The task is to find the biaxial strain in the (110) plane at which CsRbH2 (P4/mmm) has a band gap of 2.43 eV, allowing a deviation of 0.01 eV. To do so, we perform calculations with AM05 in Quantum ESPRESSO. The available settings are limited to -2.4, -1.2, 0, +1.2 and +2.4 %, and the answer must be sought among these.

To begin with, we try 0 %, and the result is 2.34 eV. So far the result is too low. To find out which direction raises it, we try -2.4 % and obtain 2.43 eV. With 2.43 eV at -2.4 %, the target has been met. We needed two runs altogether.